Finding a wanted heat capacity at 300 K among crystals of space group Pm-3m that contain phosphorus

Among 11 crystals of space group Pm-3m that contain phosphorus, I searched for one with a heat capacity at 300 K of 23.77 J/(K·mol of atoms), within 0.06 J/(K·mol of atoms). The calculations used PBEsol in VASP, one candidate per run.

Each candidate's mean atomic mass is already available. I list them below.

| candidate | mean atomic mass (u) |
|---|---|
| LaSc3P4 | 49.71 |
| Y4As3P | 76.42 |
| La4PSe3 | 102.94 |
| La4Sb3P | 118.99 |
| Y4PS3 | 60.35 |
| Sc4SbP3 | 49.31 |
| Y4P3S | 60.08 |
| La4P3S | 85.08 |
| La4P3Se | 90.94 |
| Y4Sb3P | 93.98 |
| Sc4Sb3P | 72.01 |

For crystals of space group Pm-3m that contain phosphorus, earlier results link the two properties. Those with a higher mean atomic mass mostly have a higher heat capacity at 300 K. I picked candidates on that basis.

The search began with Sc4SbP3. That gives 22.97 J/(K·mol of atoms). The value is too low. Next came Y4As3P, with a higher mean atomic mass of 76.42 u. That gives 23.80 J/(K·mol of atoms). That matches the target of 23.77 J/(K·mol of atoms). The search ends with this crystal, after two runs.